The search covers 10 crystals that contain magnesium for a transverse speed of sound of 3.261 km/s ± 0.080 km/s. Each candidate is calculated separately with PBE+D3(BJ) in SIESTA.

Earlier calculations give the volume per atom for each candidate:

<table>
<tr><th>candidate</th><th>structure</th><th>volume per atom (Å³)</th></tr>
<tr><td>MgCdO2</td><td>P4/mmm</td><td>11.809</td></tr>
<tr><td>Mg2PCl</td><td>R3m</td><td>24.960</td></tr>
<tr><td>Mg6SiGeSn</td><td>Imm2</td><td>22.466</td></tr>
<tr><td>MgTe</td><td>zinc blende</td><td>33.634</td></tr>
<tr><td>Mg3Ag2Se4</td><td>P-43m</td><td>25.594</td></tr>
<tr><td>MgZn3Te2S2</td><td>P3m1</td><td>25.102</td></tr>
<tr><td>MgGeN2</td><td>R3m</td><td>12.267</td></tr>
<tr><td>MgGeO2</td><td>P2_1/m</td><td>13.704</td></tr>
<tr><td>MgZn3Cd2O6</td><td>C2</td><td>13.467</td></tr>
<tr><td>Mg3CdO4</td><td>Pm-3m</td><td>10.796</td></tr>
</table>

Earlier results for crystals that contain magnesium mostly pair a larger volume per atom with a lower transverse speed of sound. The next candidate is chosen on that basis.

MgTe is calculated first and gives 1.716 km/s.

Mg6SiGeSn follows, chosen for its smaller volume per atom of 22.466 Å³. Result: 3.791 km/s.

Linear estimate: volume per atom near 25.319 Å³. The nearest remaining candidate, MgZn3Te2S2 at 25.102 Å³, gives 2.090 km/s.

A straight line through the last two results puts the target at a volume per atom of about 23.287 Å³. Closest among those left is Mg2PCl (24.960 Å³), which gives 2.372 km/s.

The results and the guiding rule place the required volume per atom between 22.466 Å³ and 24.960 Å³, for a target of 3.261 km/s. No remaining candidate has a volume per atom in that range, so the search ends here. The nearest value obtained was 3.791 km/s, for Mg6SiGeSn.